Uniaxial stress of ZnCu2SiTe4 (I-42m) as a function of strain along [110] under uniaxial stress

r2SCAN calculations in VASP locate the strain along [110] under uniaxial stress that gives ZnCu2SiTe4 (I-42m) a uniaxial stress of -1.028 GPa, within 0.200 GPa. The available runs cover -3, -1.5, +1.5 and +3 % and no settings in between.

A first calculation at +3 % returns 2.087 GPa. The current result is too high, and more stretching needs more tensile stress. The search therefore tries +1.5 % next and obtains 1.071 GPa. The linear estimate from the last two runs puts the target near -1.6 %. We run the closest setting, -1.5 %, and get -1.153 GPa. This is close enough to -1.028 GPa to meet the tolerance, so no further runs follow.

All runs described so far appear in the table below in the order they were made.

```
strain (%),uniaxial stress (GPa)
3,2.087
1.5,1.071
-1.5,-1.153
```